The task is to find the share of P replaced by Sb that brings the lattice parameter a of NaMgP (P6_3mc) to 4.6382 Å, within 0.0200 Å. Each run uses PBEsol in the unnamed code. Runs are possible at 0, 25, 50, 75 and 100 % only.

The first run, at 50 %, gives 4.5030 Å. The value is too low, and a single run gives no direction, so the next run uses 0 %. It yields 4.2846 Å. A linear estimate from the last two runs puts the target near 81 %. The run at 75 %, the closest setting available, gives 4.6255 Å. This result is close enough to 4.6382 Å, and the search ends after three runs.